Search for the biaxial strain in the (001) plane at which Ge4Se3S (Pm) reaches a given minimum direct gap

Goal: a minimum direct gap of 0.71 eV for Ge4Se3S (Pm), within 0.02 eV, by varying the biaxial strain in the (001) plane. All runs use rev-vdW-DF2 in VASP 6.6.1. Calculations can be run at -2.4, -1.6, -0.8 and 0 % and at no other settings.

The search starts at -0.8 % with a result of 0.84 eV. The value is too high. With only one run the direction is unknown, so the next run probes -2.4 % and gives 0.59 eV. The last two runs give a linear estimate of about -1.63 %, so the next run is at -1.6 %, the nearest available setting. It gives 0.72 eV. This meets the target 0.71 eV within the tolerance. The search ends here, after three runs.

Each run from this workflow appears below, in the sequence in which it was made.

```
strain (%)  minimum direct gap (eV)
-0.8                           0.84
-2.4                           0.59
-1.6                           0.72
```